The aim is to locate the pressure for which the shear modulus of MgO (rock salt) comes to 144 GPa within 1 GPa, using PBEsol in Quantum ESPRESSO 7.5. Runs are only possible at 0, 3, 6 and 9 GPa, so the answer has to come from one of those settings.

A first calculation at 3 GPa comes out at 132 GPa.

That is too low, and since a single run does not show which way to go, a second run was made at 6 GPa, giving 138 GPa.

A straight line through the last two runs reaches the target at about 9.0 GPa. The nearest available setting is 9 GPa, which gives 145 GPa.

That falls within the tolerance, so no further runs are needed.